The question was at which biaxial strain in the (0001) plane the mean nearest-neighbour distance of Ga2AsP (R3m) would reach 2.4159 Å, within 0.0010 Å. Calculations with MACE-MPA-0 in MACE 0.3.16 were used to answer it. Only the settings -1, 0, +1 and +2 % were open to calculation.

The value obtained in the first run, at 0 %, was 2.4079 Å. The value obtained so far was too low. Since stretching a crystal usually moves its atoms apart, the next run used +1 %, which gave 2.4162 Å. This result met the target of 2.4159 Å within the tolerance, which ended the search after two runs.